# Adjustment of pressure to reach the required lattice parameter a of Cu6SeS5 (P3m1)

At which pressure does the lattice parameter a of Cu6SeS5 (P3m1) come to 3.81 Å, within 0.01 Å? Calculations with PBE in VASP 6.6.1 answer this. The accessible settings are limited to 0, 1.5, 3 and 4.5 GPa.

Starting at 3 GPa, the calculation gives 3.79 Å. Status: too low. Because pressure usually shortens the lattice parameters, the search moves to 0 GPa, which yields 3.83 Å.

Drawing a straight line through the last two points puts the target near 1.5 GPa. The run at 1.5 GPa, the closest available setting, gives 3.81 Å. This is within tolerance of the target, and the search ends.